This search looked for a crystal among 10 crystals that contain lead whose shear modulus was 53.8 GPa to within 2.0 GPa. Each candidate was calculated separately with SevenNet-l3i5 in SevenNet. Earlier calculations had already given mean nearest-neighbour distance for every candidate. These values are listed below.

| candidate | mean nearest-neighbour distance (Å) |
|---|---|
| Lu2Zn4CoPb4 (Pmm2) | 2.8660 |
| Sr2SnPbO6 (P4/mmm) | 2.2444 |
| TiSnPb2O6 (Fm-3m) | 2.1661 |
| ZrNbPb2O6 (P4/mmm) | 2.2344 |
| ZrTiPb2O6 (P4/mmm) | 2.1674 |
| Rb2Pb3Bi (R-3m) | 3.5938 |
| ZrAl2PbO6 (P-3m1) | 1.9460 |
| Mo3PbO8 (Immm) | 2.0203 |
| Cd2NiAuPb2 (F222) | 2.8897 |
| Mn2Cu2PbAs (P4mm) | 2.6401 |

Earlier results for crystals that contain lead showed that those with a larger mean nearest-neighbour distance mostly had a lower shear modulus. This guided the choice of candidates. The first calculation, for Mn2Cu2PbAs, gave 27.1 GPa. To bring the value up toward the target, TiSnPb2O6 was taken next for its smaller mean nearest-neighbour distance of 2.1661 Å. The result was 66.7 GPa. A straight line through the last two results gave about 2.3205 Å for the mean nearest-neighbour distance at the target. The candidate left closest to this was Sr2SnPbO6, at 2.2444 Å, and it gave 52.5 GPa. This crystal was within the tolerance of the target, and the search ended after three runs.